Searching crystals of space group P-4m2 for a target minimum direct gap

Among 10 crystals of space group P-4m2, we look for a minimum direct gap of 2.51 eV, with a tolerance of 0.10 eV. The minimum direct gap is calculated with mBJ in VASP 6.6.1, one crystal after another. We took the structures as relaxed with PBEsol and did not relax them again.

The known mean atomic mass of each candidate is given in the following table.

| candidate | mean atomic mass (u) |
|---|---|
| InBN2 | 38 |
| GaInSb2 | 107 |
| GaInAs2 | 84 |
| Li4Ti2SiGeO10 | 21 |
| GaInP2 | 62 |
| GaInN2 | 53 |
| Mn2SeO | 51 |
| CdHgS2 | 94 |
| YTaO4 | 56 |
| LuTaO4 | 70 |

Earlier results for crystals of space group P-4m2 show that those with a higher mean atomic mass mostly have a smaller minimum direct gap. This guides the choice of candidates.

1. The search begins with GaInAs2. Its calculated minimum direct gap is 0.86 eV.
2. Too low, so we pick a lower mean atomic mass. For YTaO4, with 56 u, we get 4.27 eV.
3. A linear estimate from the last two results places the target near a mean atomic mass of 70 u. The closest remaining candidate is LuTaO4, with 70 u. It gives 3.84 eV.

The search ends here without a match. Going by the results so far and the rule that guided the search, the crystal we want should have a mean atomic mass between 70 u and 84 u, but none of the candidates we have not yet tried falls in that range. The closest result was that of LuTaO4, at 3.84 eV.